For BaZnSe2 (P3m1), the pressure giving a minimum direct gap of 1.059 eV within 0.006 eV is located with PBE calculations in VASP. Computations were restricted to 0, 0.5, 1, 1.5 and 2 GPa.

At 0 GPa, the first run yields 0.968 eV.

The value from the first run, made at an extreme setting, is below the target. The search therefore moves to the settings on one side, starting with 1 GPa, which gives 1.032 eV.

From a straight line through the last two results, the target lies at about 1.42 GPa. We run at 1.5 GPa, the nearest setting available, and obtain 1.060 eV.

This lies within tolerance, so the search stops after three runs.

For reference, the complete sequence of runs is tabulated below.

| pressure (GPa) | minimum direct gap (eV) |
|---|---|
| 0 | 0.968 |
| 1 | 1.032 |
| 1.5 | 1.060 |